The task is to find the biaxial strain in the (100) plane that brings the Fermi velocity of AlSb (Pmmn) to 7.34 ×10⁵ m/s. A deviation of up to 0.01 ×10⁵ m/s is accepted. We use WC in ABINIT. These calculations start from structures relaxed beforehand with PBE. The calculations can be done at -1.6, -0.8, 0, +0.8 and +1.6 % only.

The first run, at -0.8 %, gives 7.14 ×10⁵ m/s.

The result falls short of the target. We need a second point to find the direction. At 0 % we get 7.21 ×10⁵ m/s.

The last two runs define a straight line. It meets the target near +1.49 %. The nearest setting we can use is +1.6 %, which gives 7.34 ×10⁵ m/s.

This meets the target of 7.34 ×10⁵ m/s within the tolerance. The search ends after three runs.